Screening crystals of four elements by formation energy

Among 14 crystals of four elements, one with a formation energy of -0.864 eV/atom, within 0.040 eV/atom, was sought. Candidates were calculated one after another with PBE+D3(BJ) in GPAW. The volume per atom of each candidate was known from earlier calculations and is listed below.

```
candidate          volume per atom (Å³)
Mo2Te2SeS (P3m1)                  20.97
SiGeCO2 (C222_1)                  11.49
AlBSbAs (Pmm2)                    20.49
AlPTe2S2 (C2)                     28.26
HfPtTe2S2 (Pm)                    23.07
ZrGePb2O6 (Pmm2)                  13.76
W2Mo2Se7S (P3m1)                  19.42
Ga2In2TeSe3 (Pm)                  28.10
HfTaVTe6 (P3m1)                   25.69
BiSb3S4Br4 (Pm)                   26.22
VW3Se2S6 (P3m1)                   17.74
WMoTe2S2 (Cm)                     20.38
Pt3Te2Se3S (P3m1)                 20.70
K4Ga4Se7S (P3m1)                  29.35
```

The choice of candidates followed a trend seen in earlier results for crystals of four elements: where the volume per atom was larger, the formation energy was mostly higher as well.

Candidate 1, HfPtTe2S2, gave a formation energy of -0.752 eV/atom.

Above target, so the search moved to a smaller volume per atom: Mo2Te2SeS (20.97 Å³) gave -0.522 eV/atom.

For Mo2Te2SeS, the value went the wrong way despite the rule of thumb. The volume per atom alone did not decide the outcome, and the search went on. Since the value exceeded the target, VW3Se2S6 was chosen for its smaller volume per atom of 17.74 Å³. Its result was -0.867 eV/atom.

This was the crystal sought, and the search for -0.864 eV/atom ended after three runs.